For AlAgSe2 (I-42d), the strain along [100] under uniaxial stress is sought at which the uniaxial stress equals 0.4 GPa to within 0.1 GPa. The runs are done with r2SCAN+D4 in the unnamed code. The available settings are limited to -2, -1, +1 and +2 %.

Starting at +2 % gives a value of 0.7 GPa. It is known that more stretching needs more tensile stress. The value so far being too high, +1 % was chosen next and gave 0.4 GPa. This meets the target of 0.4 GPa within the tolerance, and the search stops after two runs.